To find a crystal with a density of 4.245 g/cm³ (within 0.100 g/cm³) among 12 crystals that contain selenium, I ran revTPSS calculations in VASP, one candidate after another. The mean atomic mass of each candidate, which was already available, is shown in the table that follows.

| candidate | mean atomic mass (u) |
|---|---|
| Sr4SeS3 (Pm-3m) | 65.70 |
| PbSe (rock salt) | 143.09 |
| Tl2CdSe2O6 (R-3m) | 70.46 |
| BeSe (wurtzite) | 43.99 |
| Rb2CdSe2O6 (R-3m) | 48.84 |
| RuSe2 (rutile) | 86.34 |
| GeSnSeS (P3m1) | 75.59 |
| GeSe (rock salt) | 75.80 |
| InTlSe2 (I4/mcm) | 119.29 |
| SrTiSeO2 (Pmm2) | 49.29 |
| CuSe (wurtzite) | 71.26 |
| TaTl3Se4 (I-43m) | 138.75 |

For crystals that contain selenium, previous results suggest that where the mean atomic mass is higher, the density is mostly higher too. I let that guide the search.

First up was SrTiSeO2, at 4.596 g/cm³.

Since the result is above the target, I picked BeSe, whose mean atomic mass is lower, at 43.99 u. It came out at 4.235 g/cm³.

This crystal fits the target, so no further candidates needed checking.